A target electron affinity among films that contain sodium

Among 14 films that contain sodium, we look for one with an electron affinity of 3.10 eV within 0.09 eV. PBE calculations in GPAW handle one candidate after the other. We take the crystal structures from relaxations carried out with PBEsol. Earlier calculations give the band gap of each candidate, listed below.

```
candidate         crystal structure                     film  band gap (eV)
NaBiSe2(11-20)                  R3m                    7.4 Å          1.512
Na3YCl6(11-20)                  R-3                   10.5 Å          4.304
NaBiSeS(11-20)                  R3m                    8.2 Å          1.669
Na2BiSbS4(11-20)                  –   8 Å, Sb at the surface          1.727
NaLiCl2(11-20)                 R-3m                   11.3 Å          4.763
NaBr(110)                 rock salt                   12.5 Å          3.699
NaInTe2(101)                 I4/mcm                   10.8 Å          0.935
NaBiS2(010)                    Fdd2                   11.6 Å          0.907
Na2Li3I5(001)                     –  15 Å, Na at the surface          4.118
Na5Br2Cl3(001)                 C2/m                   12.8 Å          4.504
NaC(110)                   I4_1/acd                   11.8 Å          3.210
NaSnSb(10-10)                P6_3mc                    3.7 Å          0.574
Na2YBiS4(11-20)                   –    8 Å, Y at the surface          2.693
Na3Bi(0001)                P6_3/mmc                    4.8 Å          0.196
```

For films that contain sodium, earlier results link a larger band gap to a smaller electron affinity in most cases, and the choice of the next candidate follows this trend. First, we calculate NaLiCl2(11-20) and obtain 1.68 eV. Too low, so we choose Na2BiSbS4(11-20), whose band gap is smaller at 1.727 eV. Its result is 3.06 eV. That matches the target of 3.10 eV within the tolerance, and the search ends after two runs.